## Search over strain along [111] under uniaxial stress for a target volume per atom of Cr4GaCuS8 (F-43m)

I searched for the strain along [111] under uniaxial stress that gave Cr4GaCuS8 (F-43m) a volume per atom of 17.584 Å³ within 0.020 Å³, calculating each setting with PBE in Quantum ESPRESSO 7.5. The set of settings open to calculation was -2, -1, 0, +1 and +2 %, and nothing else.

At 0 %, the first result was 17.728 Å³.
Since stretching a crystal usually gives it more volume and the current value was too high, the next run went to -1 %. That run gave 17.632 Å³.
The last step had gone the right way but not far enough, so the next run was at -2 %, further on. It gave 17.550 Å³.
The target of 17.584 Å³ could not be reached with the available settings. It sat between the results for the adjacent settings -2 % and -1 %, neither of which was within the tolerance. -2 % was the closer one, at 17.550 Å³, and linear interpolation suggested about -1.6 %.